**Selection of a crystal by formation energy from crystals that contain vanadium**

Target: a formation energy of -0.427 eV/atom, within 0.080 eV/atom, among 11 crystals that contain vanadium. Each candidate is calculated in turn with PBE in VASP. Known values of the mean atomic mass for the candidates:

```
candidate	mean atomic mass (u)
MgV2SnO8 (Amm2)	31
ScV6GaGe5 (P-6m2)	60
LaVGe3 (P6_3/mmc)	82
VAl18Co4Ni3 (Cm)	36
ZrHfVO6 (P3m1)	46
VWO4 (P-42_1m)	50
TiTaV2C4 (P2/c)	47
HfTiVN3 (C2/m)	53
CaV4Mn3O12 (Im-3)	30
MgV2SiO8 (Amm2)	24
TaV4Al3 (I4/mcm)	58
```

In crystals that contain vanadium, earlier results link a higher mean atomic mass mostly to a higher formation energy. This trend guides which candidate comes next.

We start with MgV2SiO8, which gives -2.283 eV/atom. The value is below the target. A candidate with a higher mean atomic mass, HfTiVN3 at 53 u, gives -1.473 eV/atom. Too low, so we move to a higher mean atomic mass: ScV6GaGe5, with 60 u, gives -0.405 eV/atom. This lies within tolerance, so this crystal is the one sought.